Which of 12 zinc-doped crystals has a maximum gap near the Fermi level of 2.07 eV, within 0.08 eV? Candidates are calculated one at a time with PBEsol in VASP. From earlier calculations, the candidates have the following values of change in volume per atom:

| candidate | crystal structure | defect | change in volume (%) |
|---|---|---|---|
| GaInO3 | R32 | Zn-doped, cell of 40 atoms | -1.137 |
| Al2CdS4 | I-4 | Zn-doped, cell of 35 atoms | 0.120 |
| AlP | zinc blende | Zn-doped, cell of 32 atoms | -0.268 |
| Ga6As5P | P3m1 | Zn-doped, cell of 36 atoms | -0.269 |
| Ga2O3 | R-3c | Zn-doped, cell of 40 atoms | 0.455 |
| Cd3HgS4 | P-43m | Zn-doped, cell of 32 atoms | -1.746 |
| GaN | Cmc2_1 | Zn-doped, −1.2% biaxial strain in the (11-20) plane, cell of 32 atoms | 0.220 |
| Al5InSb6 | C222 | Zn-doped, cell of 24 atoms | -0.672 |
| Al3AsP2 | Imm2 | Zn-doped, cell of 30 atoms | -0.276 |
| LiH2N | I-4 | Zn-doped, cell of 32 atoms | 11.188 |
| GaAlN2 | Cm | Zn-doped, cell of 36 atoms | 0.730 |
| Ba2AlSbO6 | Fm-3m | Zn-doped, cell of 40 atoms | 2.216 |

Earlier results for zinc-doped crystals indicate that those with a larger change in volume per atom mostly have a larger maximum gap near the Fermi level, and the search uses this.

The search starts with Zn-doped GaN, whose maximum gap near the Fermi level comes out as 1.91 eV.

Since the value is too low, the next candidate is Zn-doped GaAlN2, whose change in volume per atom is larger (0.730 %). Result: 2.67 eV.

This is too high, so the next candidate has a smaller change in volume per atom: Zn-doped Ga2O3, with 0.455 %. It gives 2.48 eV.

After three runs, the search stops with no crystal found. The results and the guiding rule place the required change in volume per atom between 0.220 % and 0.455 %. None of the remaining candidates lies there, and the nearest value obtained is 1.91 eV, for Zn-doped GaN.